Adjusting the biaxial strain in the (0001) plane to reach a target mean nearest-neighbour distance in HfWTe2S2 (P-6m2)

At which biaxial strain in the (0001) plane does the mean nearest-neighbour distance of HfWTe2S2 (P-6m2) reach 2.6486 Å? We allow a tolerance of 0.0010 Å and find the answer with rev-vdW-DF2 calculations in VASP. It helps to know from the start that runs are possible only at -3, -2, -1 and 0 % and at no setting in between.

The first run, at -3 %, gives 2.6313 Å.
The value so far is too low. We know that stretching a crystal usually moves its atoms apart, so the next setting should lie on the side this points to. We try -2 %, which gives 2.6375 Å.
The last two runs define a straight line, and that line reaches the target near -0.2 %. The closest setting on offer is 0 %. It gives 2.6514 Å.
The results at -2 % and 0 % lie on either side of the target. A setting between them, -1 %, is the natural next choice. It gives 2.6442 Å.
Here no available setting gives the target. The neighbouring settings -1 % and 0 % give results on either side of 2.6486 Å, yet both fall outside the tolerance. The nearest result comes from 0 %, which gives 2.6514 Å. If we draw a straight line between the two results, it meets the target at about -0.4 %.